### Looking among films that contain tellurium for one with the wanted ionisation energy

The task is to pick out, from 14 films that contain tellurium, a crystal whose ionisation energy is 5.452 eV within 0.040 eV. Each candidate is calculated in turn with LDA, using CP2K. From earlier calculations, the band gap of each candidate is already known. Here they are:

| candidate | crystal structure | film | band gap (eV) |
|---|---|---|---|
| ZnTe(110) | zinc blende | 4.3 Å | 2.388 |
| Cd3TeSe2(10-10) | – | 11 Å, Te at the surface | 0.730 |
| Cd2TeSe(11-20) | R3m | 6.7 Å | 1.432 |
| GaCuTe2(110) | – | 8 Å, Te at the surface | 0.873 |
| BiSbTe2S(010) | Pm | 14.7 Å | 0.382 |
| Na2Te(111) | antifluorite | 16.4 Å | 2.052 |
| Ge2TeS(010) | Cm | 11.9 Å | 0.734 |
| GePbTe2(11-20) | – | 8 Å, Pb at the surface | 0.488 |
| Ga2Cu2Te3Se(110) | – | 8 Å, Se at the surface | 0.970 |
| Ge3TeSeS(010) | Cm | 7.9 Å | 0.769 |
| Ge3Sn2Te5(11-20) | – | 10 Å, Sn at the surface | 0.266 |
| HgZnTe2(11-20) | R3m | 8.9 Å | 1.246 |
| SnPbTeSe(11-20) | R3m | 6.6 Å | 0.334 |
| GeSnTe2(11-20) | – | 8 Å, Sn at the surface | 0.232 |

What helps here is that, for films that contain tellurium, earlier results show a larger band gap mostly going with a higher ionisation energy. I picked candidates on that basis.

First came Ga2Cu2Te3Se(110). Its ionisation energy came out at 5.023 eV. The value is too low, so the next choice was Na2Te(111), whose band gap is larger at 2.052 eV. It came out at 4.372 eV. Here the rule of thumb failed: Na2Te(111) moved the result away from the target. Other things besides the band gap play a part, and the search went on. Since the result is below the target, I moved to a larger band gap and took ZnTe(110) (2.388 eV), which gave 5.431 eV. That matches the target of 5.452 eV within the tolerance, so this is the crystal I was looking for. It took three runs to find it.